Finding the biaxial strain in the (0001) plane at which YMoSe3 (P3m1) reaches a target density of states near the Fermi level

At which biaxial strain in the (0001) plane does the density of states near the Fermi level of YMoSe3 (P3m1) reach 0.31 states/eV per atom, within 0.01 states/eV per atom? We answer this with r2SCAN calculations in GPAW 26.7.0. The structures used here come from an earlier relaxation with PBE+D3(BJ). The choice is limited to 0, +1.2, +2.4 and +3.6 %. A run at a setting in between is not possible.

We begin with 0 % and obtain 0.45 states/eV per atom. The first run used the setting at one end of the range, and its result was too high. Only settings on one side remain. The next run uses +1.2 % and gives 0.42 states/eV per atom. We moved the right way but not far enough. At +3.6 % we get 0.31 states/eV per atom. It is within the tolerance. So three runs were enough to reach the target.